## Zr2N2O (P1): finding the strain along [001] under uniaxial stress that gives the wanted minimum direct gap

Here we look for a strain along [001] under uniaxial stress that brings the minimum direct gap of Zr2N2O (P1) to 3.139 eV. The tolerance is 0.007 eV. The runs use HSE06@PBE in GPAW. The geometry of each crystal was relaxed earlier, using PBE. Pick from -4.5, -3, -1.5 and 0 %. Those are the only settings we can run.

The first run, at −3 %, gives 3.196 eV.
That is too high. One run does not tell us which way to go, so we try a second setting, −1.5 %. It gives 3.244 eV.
The linear estimate from the last two runs is about −4.8 %. The nearest setting is −4.5 %. There we get 3.135 eV.
That falls within the tolerance. We are done after three runs.